## The pressure at which MgGeN2 (P3m1) reaches a target minimum direct gap

We searched for the pressure at which the minimum direct gap of MgGeN2 (P3m1) equals 0.19 eV to within 0.01 eV. All runs used LDA as implemented in GPAW. All structures were first relaxed with PBEsol, a method other than the one used here. Calculations are available only at 0, 2, 4, 6 and 8 GPa.

The starting point was 0 GPa, which gave 0.15 eV.

Starting at the limit of the range, the first run gave too low a value. The remaining settings all lie on one side of it. Of these, 4 GPa comes next. Its run gives 0.29 eV.

A linear estimate from the last two runs places the target near 1.1 GPa. We used the nearest available setting, 2 GPa, and obtained 0.22 eV.

No available setting meets the tolerance. The results for 0 GPa and 2 GPa, two adjacent settings, lie on either side of 0.19 eV. The better of these is 2 GPa, giving 0.22 eV. Interpolating linearly between them, the target would be reached at about 1.1 GPa.